This search looks for a crystal with a band gap of 1.03 eV, within 0.07 eV, among 10 crystals of space group R3m that contain arsenic. Each candidate in turn gets an HSE06 calculation in VASP 6.6.1. The crystal structures come from a prior relaxation with r2SCAN.

For all candidates, the mean atomic mass is available beforehand, as listed below.

```json
[
  {"candidate": "Ga4BSb2As3", "mean atomic mass (u)": 75.8},
  {"candidate": "AlTlAsP", "mean atomic mass (u)": 84.3},
  {"candidate": "AlInSbAs", "mean atomic mass (u)": 84.6},
  {"candidate": "CuSiAsS", "mean atomic mass (u)": 49.7},
  {"candidate": "AlGa2In2As5", "mean atomic mass (u)": 77.1},
  {"candidate": "Ga2In3As5", "mean atomic mass (u)": 85.9},
  {"candidate": "B5SbAs4", "mean atomic mass (u)": 47.5},
  {"candidate": "AlInAsP", "mean atomic mass (u)": 61.9},
  {"candidate": "Al2GaIn2As5", "mean atomic mass (u)": 72.8},
  {"candidate": "AlGaAsP", "mean atomic mass (u)": 50.7}
]
```

The search draws on earlier results for crystals of space group R3m that contain arsenic, which show that a higher mean atomic mass mostly comes with a smaller band gap.

1. The first candidate is Ga2In3As5, with a band gap of 0.41 eV.
2. Too low, so we turn to Al2GaIn2As5, whose mean atomic mass of 72.8 u is lower. It gives 1.00 eV.

This crystal is the one the search looks for, so the search ends here.